Search over biaxial strain in the (0001) plane for Ta2WMo2C5 (P3m1). Goal: mean nearest-neighbour distance 2.210 Å ± 0.001 Å. Each run uses PET-OMAD-S in UPET 0.3.1. The available settings are limited to 0, +1, +2 and +3 %.

Starting at 0 %, the calculation gives 2.191 Å. Stretching a crystal usually moves its atoms apart. With the value too low, the next run uses +2 % and gives 2.210 Å. This is within tolerance. The search ends.